The lattice parameter a of W3MoO12 (I4mm) was to be brought to 7.4871 Å, within 0.0030 Å, by choosing the pressure. Each run used PBEsol in VASP. Runs were possible only at 0, 2, 4 and 6 GPa.

The search started at 6 GPa, which gave 7.4670 Å. It is known that pressure usually shortens the lattice parameters. Because the current value was too low, 4 GPa was chosen next. It gave 7.4862 Å. This was close enough to 7.4871 Å to end the search. In total it took two runs.